# The electron affinity of films with (010) faces: a search for a given value

Calculations with PBE in CP2K 2026.2 were made, one candidate at a time, to find which of 11 films with (010) faces reached an electron affinity of 1.42 eV, within 0.10 eV. The structures used here had previously been relaxed with r2SCAN.

The table below lists the band gap of the candidates, as obtained in earlier calculations.

| candidate | crystal structure | film | band gap (eV) |
|---|---|---|---|
| Ta2O5(010) | Cmmm | 6.6 Å | 1.865 |
| Y2O3(010) | Pccn | 18.2 Å | 2.126 |
| NaHO(010) | P2_1/m | 8.4 Å | 2.646 |
| YNbO4(010) | Imm2 | 9.9 Å | 3.428 |
| Li3Al2GaO6(010) | C2/m | 8.5 Å | 3.443 |
| Zr2HfTiO8(010) | Cmmm | 10.3 Å | 1.553 |
| ZrHfO4(010) | Pmmn | 3.5 Å | 3.686 |
| Al3Ga3Sb2As4(010) | Cm | 18.8 Å | 0.597 |
| YGaIn2N4(010) | Cm | 8.9 Å | 0.664 |
| Al4GaAs5(010) | Cm | 4.0 Å | 1.940 |
| TiGeO4(010) | Cmmm | 9.8 Å | 0.755 |

Among films with (010) faces, earlier results had shown that a larger band gap was mostly accompanied by a smaller electron affinity. I used this to choose the next candidate.

For the first candidate, YGaIn2N4(010), the calculation gave an electron affinity of 3.70 eV.

The value exceeded the target, and Y2O3(010), whose band gap of 2.126 eV was larger, was calculated next. It gave 1.79 eV.

Based on a linear estimate from the last two results, the target corresponded to a band gap of about 2.409 eV. Next came NaHO(010), the nearest remaining candidate (2.646 eV), which gave 1.45 eV.

This crystal met the target within the tolerance, which concluded the search after three runs.